For 11 crystals of space group R3m, PBE+D3(BJ) calculations in VASP 6.6.1 determine the effective hole mass one crystal at a time until one matches 0.39 mₑ within 0.03 mₑ.

Earlier calculations supply these values of the band gap for the candidates:

<table>
<tr><th>candidate</th><th>band gap (eV)</th></tr>
<tr><td>ScBi2SbTe6</td><td>0.454</td></tr>
<tr><td>ScBi2SbSe6</td><td>0.429</td></tr>
<tr><td>SiGeN2</td><td>1.723</td></tr>
<tr><td>AlGaSbAs</td><td>0.403</td></tr>
<tr><td>Hg2PbI6</td><td>1.114</td></tr>
<tr><td>Ga4TeSeS2</td><td>0.361</td></tr>
<tr><td>W3MoS8</td><td>0.875</td></tr>
<tr><td>Sc4Sb3AsTe4Se8</td><td>0.419</td></tr>
<tr><td>InBi2SbS6</td><td>0.626</td></tr>
<tr><td>ScBi2SbS6</td><td>0.761</td></tr>
<tr><td>YVBr2N2</td><td>0.912</td></tr>
</table>

For crystals of space group R3m, earlier results link a larger band gap to a larger effective hole mass in most cases, and the choice of the next candidate follows this trend. The first candidate is AlGaSbAs, with an effective hole mass of 0.12 mₑ. That is too low, so the next candidate has a larger band gap: InBi2SbS6, at 0.626 eV. It gives 0.63 mₑ. The last two results, joined by a straight line, point to a band gap of about 0.521 eV. Of the candidates left, ScBi2SbTe6 lies closest with 0.454 eV. It gives 0.12 mₑ. The results so far and the search rule suggest that the wanted crystal should have a band gap between 0.454 eV and 0.626 eV. No untried candidate falls in this range, so the search stops here. Across three runs, the closest value is 0.63 mₑ, for InBi2SbS6.